We seek a crystal among 12 crystals of space group P3m1 with a maximum zone-centre phonon frequency without LO shift of 643.31 cm⁻¹, within 20.00 cm⁻¹. The maximum zone-centre phonon frequency without LO shift is computed for one candidate at a time. The calculations use PBEsol in VASP. The bulk modulus of every candidate is known from earlier calculations. It is shown below.

| candidate | bulk modulus (GPa) |
|---|---|
| AlGa2AsN2 | 111.28 |
| Mg3CdSeS3 | 56.30 |
| CdGeN2 | 130.22 |
| In2BAsP2 | 72.20 |
| Zn2CdHgSe4 | 56.24 |
| WMoSiC | 287.77 |
| AlGa3P4 | 85.07 |
| AlCuAgIr | 170.35 |
| YZnAgP2 | 94.69 |
| MgCdTeSe | 43.48 |
| Ga3In3AsP5 | 71.32 |
| HfWC | 251.13 |

We limit the rule to crystals of space group P3m1. For these, earlier results show that a higher bulk modulus mostly means a higher maximum zone-centre phonon frequency without LO shift. The next candidate is chosen accordingly.

First candidate: CdGeN2, with a maximum zone-centre phonon frequency without LO shift of 818.64 cm⁻¹. The value is too high. We choose Mg3CdSeS3, whose bulk modulus is lower, at 56.30 GPa. It returns 384.05 cm⁻¹. Draw a straight line through the last two points. It meets the target near a bulk modulus of 100.40 GPa. YZnAgP2 is closest, at 94.69 GPa, and yields 303.38 cm⁻¹. YZnAgP2 breaks the rule of thumb. Its result moved away from the target. The bulk modulus does not settle the matter alone. We keep searching. Because the value is below the target, we look for a higher bulk modulus and take AlGa2AsN2 (111.28 GPa). Its result is 641.45 cm⁻¹. This crystal meets the target of 643.31 cm⁻¹. The search stops here.